## Effect of pressure on the band gap of TaNbO5 (C2/m)

This search finds the pressure that brings the band gap of TaNbO5 (C2/m) to 3.722 eV, with a tolerance of 0.007 eV. All runs were done with HSE06@PBE in GPAW 26.7.0. The structures used here were first relaxed with PBEsol. The tabulated values were then calculated on those fixed structures. Only the settings 0, 1.5, 3 and 6 GPa can be used here, so any value in between has to be judged from these runs.

Starting at 0 GPa, we obtain 3.708 eV. Starting from an extreme setting, the first result was too low. Settings on that side are exhausted by definition, so we move inward to 3 GPa. The result there is 3.744 eV. Fitting a straight line to the last two runs gives about 1.2 GPa. The nearest available setting, 1.5 GPa, yields 3.725 eV. That result is close enough to the target, and the search ends.

The table below lists all runs described above, in the order in which they were made.

| pressure (GPa) | band gap (eV) |
|---|---|
| 0 | 3.708 |
| 3 | 3.744 |
| 1.5 | 3.725 |